# Finding a crystal with a chosen shear modulus among crystals that contain thorium

Here we ask which of 12 crystals that contain thorium comes within 1 GPa of a shear modulus of 51 GPa. Calculations with PBEsol in the unnamed plane-wave code are run for one candidate after another. Earlier calculations give us a starting point: the mean nearest-neighbour distance of each candidate, shown in the table below.

```
candidate            mean nearest-neighbour distance (Å)
Th2SiGeO8 (I-4m2)                                  1.812
Th3Pb2 (P4/mbm)                                    3.186
ThMg2 (cubic Laves)                                3.163
ThYNi4B4C2 (Cmmm)                                  1.864
Th2Sn (I4/mcm)                                     3.210
ThRu2Ge2 (I4/mmm)                                  2.598
ThZr2O6 (P-31m)                                    2.121
ThAl2Au2 (P4/nmm)                                  2.681
ThRu2Si2 (I4/mmm)                                  2.545
Th4AsP3 (Im-3m)                                    3.059
Th2AsP (P4/mmm)                                    3.080
Th2BiIO2 (P4mm)                                    2.689
```

Among crystals that contain thorium, a larger mean nearest-neighbour distance usually goes with a lower shear modulus, according to earlier results. This helps us decide which candidate to try next.

1. We begin with ThRu2Si2, which gives 93 GPa.
2. We are too high, which points to a crystal with a larger mean nearest-neighbour distance. With 3.210 Å, Th2Sn fits, and it gives 38 GPa.
3. Joining the last two results with a straight line points to a mean nearest-neighbour distance of about 3.053 Å. Among the remaining crystals, Th4AsP3 is closest with 3.059 Å. It yields 50 GPa.

This crystal matches the target of 51 GPa, so the search ends after three runs.